## Which shear strain between [001] and [010] gives HfTiMo2N2 (Pm) the mean nearest-neighbour distance we want

Take HfTiMo2N2 (Pm). Which shear strain between [001] and [010] gives it a mean nearest-neighbour distance of 2.107 Å, to within 0.002 Å? We'll find out by running MS-PBEl in VASP. We can't pick any setting we like. We can run at 0, +2.25, +4.5 and +6.75 %, and only there.

At +4.5 %, the result is 2.089 Å. That's our starting point. We're below the target. Which way to move? One run can't say. So we try 0 %, and get 2.113 Å. The target is caught between 0 % and +4.5 %. We go to +2.25 %, between the two, and get 2.103 Å. Between 0 % and +2.25 % there is nothing else to try. The target 2.107 Å lies between them, yet both results miss the tolerance. We report +2.25 %, with 2.103 Å, as the closest. A straight line between the two suggests +1.3 %.